**Selection of crystals of three elements by minimum direct gap**

Which of 9 crystals of three elements has a minimum direct gap of 2.05 eV, within 0.10 eV? The minimum direct gap is calculated for one candidate at a time with LDA in SIESTA 5.4.2. The geometries used here come from an earlier relaxation with rev-vdW-DF2.

The mean atomic mass of each candidate is already known and listed below.

```
candidate  structure  mean atomic mass (u)
GeSiO3           R-3                  29.7
GeSnO2        Cmc2_1                  55.8
W2TeS3          P3m1                  98.6
GaTlO2          P4mm                  76.5
Hf2SeS3         P3m1                  88.7
Sc2TeSe2         R3m                  75.1
ZnGeO2        Cmc2_1                  42.5
Ge2SeS        P2_1/m                  64.1
Al3B5N8         Pmm2                  15.4
```

Earlier results for crystals of three elements show that a higher mean atomic mass mostly goes with a smaller minimum direct gap. This guides the choice of candidates.

First candidate: Sc2TeSe2, with a minimum direct gap of 0.98 eV.

This is too low. A crystal with a lower mean atomic mass is next: ZnGeO2, with 42.5 u. It gives 2.07 eV.

The search ends with this crystal, after two runs. Its result is within the tolerance.